Using Quantum ESPRESSO 7.5 with PBE, we search for the share of Ca replaced by Sr at which the lattice parameter a of Ca (fcc) equals 5.76 Å, allowing 0.03 Å. Runs can be performed at 0, 25, 50, 75 and 100 %, but not at any intermediate setting.

We start at 100 %, which gives 6.03 Å. A value that is too high at an end setting leaves only one direction open. Moving that way, we try 50 % next and find 5.78 Å. This is within the tolerance, so the search ends here after two runs.